**Finding the pressure at which CaC2 (I4/mmm) reaches a target lattice parameter c**

The lattice parameter c of CaC2 (I4/mmm) depends on the pressure. Runs with PBEsol in Quantum ESPRESSO 7.5 are used to find where it comes to 6.1133 Å, within 0.0100 Å. Runs can only be done at 0, 5, 10 and 15 GPa. Nothing in between is available.

The first run, at 0 GPa, gives 6.3354 Å. The value so far is too high. Since pressure usually shortens the lattice parameters, the next run moves to 5 GPa, which gives 6.2471 Å. Not far enough yet, so the search moves on to 15 GPa, which gives 6.1089 Å. That is close enough to the target of 6.1133 Å, so the search stops here after three runs. Between the runs, interpolation gives about 14.68 GPa as the point of exactly 6.1133 Å.